### Looking through point defects in crystals that contain aluminium for the substitution energy we are after

We have 11 point defects in crystals that contain aluminium. We want one with a substitution energy of −1.563 eV, give or take 0.300 eV. Each candidate is calculated separately with r2SCAN+D3(BJ) in the unnamed code. The table below lists the distance to the site's neighbours for each candidate. These values come from earlier calculations.

```
candidate   crystal structure                      defect  mean distance to neighbours (Å)
AlIn3BiAs3               Amm2  Se-doped, cell of 32 atoms                             2.69
TiNbAl6                  C2/m  Ge-doped, cell of 24 atoms                             2.81
Al3B2AsP4                 R3m  Si-doped, cell of 40 atoms                             2.23
AlP                 NiAs type   S-doped, cell of 48 atoms                             2.56
Al2Au            antifluorite  Cu-doped, cell of 48 atoms                             2.49
AlIn3N4                    Pm  Zn-doped, cell of 32 atoms                             2.08
Al2GaTe3                 C2/m  Cd-doped, cell of 36 atoms                             2.80
Al2O3                    R-3c  Ag-doped, cell of 70 atoms                             2.10
LaAlO3                   R-3c  In-doped, cell of 40 atoms                             2.08
Al3GaP2N2                P3m1  In-doped, cell of 32 atoms                             2.20
AlMoB                    Cmcm  Cl-doped, cell of 30 atoms                             2.16
```

Here is a rule of thumb for point defects in crystals that contain aluminium. When the distance to the site's neighbours is larger, the substitution energy is mostly lower. Earlier results support this, and we use it to choose. The search begins with In-doped Al3GaP2N2. Its substitution energy is 0.423 eV. The value is above the target. Next comes a crystal with a larger distance to the site's neighbours: Si-doped Al3B2AsP4, at 2.23 Å. Its result is 0.970 eV. With Si-doped Al3B2AsP4, we got further from the target. The rule of thumb did not hold here. The distance to the site's neighbours clearly is not the whole story. To bring the value down I chose Cu-doped Al2Au, whose distance to the site's neighbours of 2.49 Å is larger. Its result is 0.866 eV. The result is too high, so the next distance to the site's neighbours should be larger. Se-doped AlIn3BiAs3 has 2.69 Å. It gives −1.405 eV. This is close enough to −1.563 eV. So this crystal is the one we wanted.